For Al2In2SbN3 (P3m1), which pressure brings the lattice parameter a to 3.234 Å, give or take 0.001 Å? We find out by running rev-vdW-DF2 in VASP. Only the settings 0, 0.5, 1 and 2 GPa can actually be computed here.

At 0 GPa, the first result is 3.239 Å. We are too high at the moment. Recall that pressure usually shortens the lattice parameters. Following that, we try 1 GPa next, which gives 3.229 Å. From a linear estimate, the target should lie near 0.50 GPa. The closest setting available is 0.5 GPa, giving 3.234 Å. That meets the target, so we stop after three runs.